**Search for the thickness of a film with (11-20) faces at which ScAlN2 (R3m) reaches a target electron affinity**

The electron affinity of ScAlN2 (R3m) is to reach 2.441 eV, within 0.030 eV, by choice of the thickness of a film with (11-20) faces. Runs use LDA in VASP. Calculations can be run at 4.8, 6.5, 8.1 and 9.7 Å only.

First run at 6.5 Å: 2.553 eV. Too high. With one run the direction is unknown, so a second run is made at 4.8 Å: 3.030 eV. That step went the wrong way. Reversing to 8.1 Å gives 2.548 eV. Going further, to 9.7 Å, gives 2.456 eV. This is within the tolerance. The search is complete after four runs.